Problem: at which strain along [001] under uniaxial stress does the density of YbNi2Ge2 (I4/mmm) reach 9.222 g/cm³, within 0.005 g/cm³? I answer this with PBEsol calculations in VASP. I can only carry out calculations at -1.5, 0, +1.5 and +3 % and at no other setting.

At 0 % I obtain 9.281 g/cm³. With the value too high, I use the fact that stretching a crystal usually lowers its density and pick +3 % next. This gives 9.224 g/cm³. The result lies within the tolerance, and I end the search.